# Searching among crystals that contain gallium for a given minimum direct gap

Among 15 crystals that contain gallium, we look for one with a minimum direct gap of 1.580 eV, within 0.060 eV. The minimum direct gap is calculated with LDA in SIESTA 5.4.2 for one candidate after another. The crystal structures used here had been relaxed beforehand with r2SCAN. The table below lists the mean atomic mass of each candidate, which is already known.

```json
[
  {"candidate": "Al5Ga3Sb4As4", "structure": "Cm", "mean atomic mass (u)": 70.7},
  {"candidate": "AlGa4As5", "structure": "Imm2", "mean atomic mass (u)": 68.0},
  {"candidate": "GaInAg2O4", "structure": "P-3m1", "mean atomic mass (u)": 58.0},
  {"candidate": "Al2Ga3P5", "structure": "R3m", "mean atomic mass (u)": 41.8},
  {"candidate": "Al2Ga3As5", "structure": "R3m", "mean atomic mass (u)": 63.8},
  {"candidate": "Sc3GaIn4N8", "structure": "P3m1", "mean atomic mass (u)": 48.5},
  {"candidate": "Al2GaInN4", "structure": "I-4", "mean atomic mass (u)": 36.8},
  {"candidate": "Ga8As5P3", "structure": "P2", "mean atomic mass (u)": 64.1},
  {"candidate": "GaTlSe2", "structure": "I4/mcm", "mean atomic mass (u)": 108.0},
  {"candidate": "AlGaInN3", "structure": "P6_3mc", "mean atomic mass (u)": 42.3},
  {"candidate": "AlGaIn2O6", "structure": "Cm", "mean atomic mass (u)": 42.2},
  {"candidate": "Al4Ga2AsP5", "structure": "Cm", "mean atomic mass (u)": 39.8},
  {"candidate": "Ga5P4N", "structure": "Imm2", "mean atomic mass (u)": 48.7},
  {"candidate": "Al2GaSbAs2", "structure": "I-4m2", "mean atomic mass (u)": 65.9},
  {"candidate": "GaIn2AsP2", "structure": "Cc", "mean atomic mass (u)": 72.7}
]
```

A useful guide comes from earlier results for crystals that contain gallium. Those with a higher mean atomic mass mostly have a smaller minimum direct gap, so we pick candidates with this in mind.

Starting with Ga8As5P3, we obtain 0.887 eV.

Too low, then, and so the next candidate should have a lower mean atomic mass. We take AlGaInN3 (42.3 u) and find 1.066 eV.

This is too low, so we turn to a crystal with a lower mean atomic mass: Al2GaInN4, whose mean atomic mass is 36.8 u. It gives 2.291 eV.

A straight line through the last two results puts the target at a mean atomic mass of about 40.0 u. Among the crystals left, Al4Ga2AsP5 comes nearest, with 39.8 u, and it gives 1.587 eV.

That is close enough to the target of 1.580 eV, so this crystal is our answer.